Among 11 point defects in crystals that contain carbon, we seek one with a change in volume per atom of -0.90 %, allowing a deviation of 0.10 %. Each candidate is calculated separately with r2SCAN, using the unnamed code. For each candidate, the distance to the site's neighbours is already available from earlier calculations and is collected in the table that follows.

| candidate | crystal structure | defect | mean distance to neighbours (Å) |
|---|---|---|---|
| Zr2W2C3 | R3m | B-doped, cell of 28 atoms | 2.283 |
| V3Al2WC2 | P3m1 | Nb-doped, cell of 32 atoms | 2.132 |
| In2CS | R3m | Si-doped, cell of 52 atoms | 1.786 |
| Ti2SnC | P6_3/mmc | 12.5% B, +1.6% biaxial strain in the (0001) plane | 2.189 |
| NbMo3C2N2 | P3m1 | P-doped, cell of 32 atoms | 2.337 |
| ScTaC2 | R-3m | S-doped, cell of 28 atoms | 2.453 |
| Ta2GaC | P6_3/mmc | V-doped, cell of 32 atoms | 2.079 |
| Hf2CN | C2/m | Mo-doped, cell of 32 atoms | 2.324 |
| GeC | Imm2 | Al-doped, cell of 30 atoms | 1.967 |
| MgCN2 | R-3m | In-doped, cell of 64 atoms | 2.384 |
| HfTi2CN2 | Imm2 | Zr-doped, cell of 30 atoms | 2.245 |

Among point defects in crystals that contain carbon, earlier results indicate that a larger distance to the site's neighbours mostly goes with a larger change in volume per atom, so the search was steered by the distance to the site's neighbours of each candidate.

The search begins with B-doped Zr2W2C3, and the calculation gives 0.63 %.

The result is too high. A crystal with a smaller distance to the site's neighbours is chosen next, namely V-doped Ta2GaC, with 2.079 Å, and the calculation gives -0.91 %.

This crystal is the one that was looked for, and the search stopped here.